**The maximum zone-centre phonon frequency without LO shift of crystals of space group Cmcm: a screening**

Calculations with PET-OMat-S in UPET, one candidate at a time, should find which of 9 crystals of space group Cmcm has a maximum zone-centre phonon frequency without LO shift of 282 cm⁻¹ within 20 cm⁻¹.

For each candidate, the mean nearest-neighbour distance is already known from earlier calculations:

```
candidate  mean nearest-neighbour distance (Å)
SrSi                                     2.883
CeFeNiSi                                 2.473
CsAu2Cl3                                 2.704
NaVZnO4                                  1.849
Fe2Ni                                    2.478
BaNiSeO                                  2.341
CsAu2Br3                                 2.848
HgPdSi2                                  2.571
CsAu2I3                                  3.025
```

Earlier results for crystals of space group Cmcm guide the search. In these crystals, the maximum zone-centre phonon frequency without LO shift is mostly lower when the mean nearest-neighbour distance is larger.

The search starts with CeFeNiSi, whose maximum zone-centre phonon frequency without LO shift comes out as 414 cm⁻¹. This is too high, so the next candidate has a larger mean nearest-neighbour distance: CsAu2Cl3, with 2.704 Å. It gives 289 cm⁻¹. CsAu2Cl3 reaches 289 cm⁻¹, close enough to 282 cm⁻¹, and so ends the search after two runs.